### Locating the biaxial strain in the (0001) plane at which GaInO3 (R3c) reached the desired mean nearest-neighbour distance

For GaInO3 (R3c), the aim was to find the biaxial strain in the (0001) plane at which the mean nearest-neighbour distance came to 1.9892 Å, to within 0.0010 Å. This was done by calculations with r2SCAN, using the unnamed code. Only the settings -0.8, 0, +0.8 and +1.6 % were open to calculation.

At 0 %, the first calculation yielded 1.9737 Å. Because stretching a crystal usually moves its atoms apart, and the value up to this point was too low, +1.6 % was taken as the next setting. It yielded 1.9885 Å. The result was therefore close enough to the target of 1.9892 Å, and no further runs were made.